Let's find a crystal among 12 crystals that contain magnesium whose band gap is 5.6 eV, within 0.2 eV. We run VASP with r2SCAN on one candidate at a time. Before any of this, the structures had already been relaxed with LDA. Here is the mean atomic mass of each candidate, known before the search starts.

```
candidate,structure,mean atomic mass (u)
MgZnSn2O6,R3,42
Mg2HfGeO6,R3,40
MgS,P6_3mc,28
MgSiO3,C2/m,20
Mg2ZnO3,P-3m1,27
MgGeO3,R-3,29
MgSnO3,R-3,38
MgZn4PbS6,R3m,57
MgSiAs2,Pna2_1,51
Mg6ZnCdSe8,Cmmm,60
SrMg4Ti,P-6m2,39
Mg2ZrSnO6,P4/mmm,35
```

Earlier results give a useful rule for crystals that contain magnesium: where the mean atomic mass is higher, the band gap is mostly smaller. We let this guide the choice. Starting with MgSnO3, the band gap is 3.6 eV. As the result falls short of the target, Mg2ZnO3, with a lower mean atomic mass of 27 u, is calculated next and gives 4.1 eV. With the value below the target, MgSiO3 is tried next for its lower mean atomic mass of 20 u. The result is 5.6 eV. That matches the target of 5.6 eV, and we can stop after three runs.